## Finding the biaxial strain in the (001) plane that gives MgSb2O6 (P4_2/mnm) a target minimum direct gap

The goal is a minimum direct gap of 0.55 eV, within 0.01 eV, for MgSb2O6 (P4_2/mnm), and the setting we vary is the biaxial strain in the (001) plane. All runs use PBE in CP2K. The calculations can only be carried out at -1.5, 0, +1.5 and +3 %, so the answer has to come from among these settings.

Starting from 0 %, the result is 0.45 eV.

This is too low, and a single run does not tell us which way to go, so a second run is made at +3 %. It gives 0.27 eV.

A linear estimate based on the last two runs suggests about −1.7 %, so the next run is at −1.5 %, which comes out at 0.55 eV.

This lies within the tolerance of the target, so the search ends here, after three runs.